This search covers 11 crystals of space group Fm-3m and looks for an effective electron mass of 0.523 mₑ within 0.010 mₑ, using r2SCAN as implemented in the unnamed code for one candidate after another.

The table below lists the band gap of each candidate, taken from earlier calculations.

```
candidate  band gap (eV)
TaAlPb2O6           3.21
SrCaSn2O6           2.40
BaCaHf2O6           4.24
CsLiTa2O6           2.56
Zn6SnO8             1.74
KLaSn2O6            2.30
Rb2LiSbI6           1.97
Ba2ZrPbO6           2.79
Cs3AlF6             7.39
Cs2SiF6             8.09
ZrGe2SnO6           1.91
```

Among crystals of space group Fm-3m, a larger band gap mostly goes with a larger effective electron mass, according to earlier results. This tells us where to look first.

We start with Ba2ZrPbO6, which gives 0.375 mₑ. That is too low, so next we take a crystal with a larger band gap: Cs3AlF6, whose band gap is 7.39 eV. It gives 0.440 mₑ. The result is below the target. We move to a larger band gap and pick Cs2SiF6 (8.09 eV), which gives 0.520 mₑ. This is close enough to the target of 0.523 mₑ, and the search ends with this crystal after three runs.